**Screening crystals that contain bismuth for a chosen effective hole mass**

Which of 10 crystals that contain bismuth has an effective hole mass of 0.24 mₑ, within 0.02 mₑ? The search answers this by calculating one candidate at a time with PBE+D3(BJ) in VASP.

Earlier calculations give the band gap for every candidate. They are listed below.

```
candidate,structure,band gap (eV)
AuBiH4O4,P2/m,2.20
Bi4SeS3Cl4,Pm,1.72
Bi2PICl2,Pmn2_1,0.97
InBiSe3,P2_1/m,0.38
Nb2PbBi2O9,I4/mmm,1.34
NaBiAsBr,R3m,0.84
Bi4TeSeS4,Cm,0.43
LaBiI2O2,P4mm,1.64
Bi3SbTe3SeS2,Cm,0.54
LiBiBr2Cl2,Cmmm,2.63
```

The choice of candidates is guided by earlier results. For crystals that contain bismuth, those with a larger band gap mostly have a larger effective hole mass. The first candidate is Bi4SeS3Cl4. Its effective hole mass comes out as 0.82 mₑ. The value is above the target. The next candidate should have a smaller band gap. Bi4TeSeS4 has 0.43 eV, and it gives 0.24 mₑ. The result matches the target of 0.24 mₑ within the tolerance. The search ends with this crystal.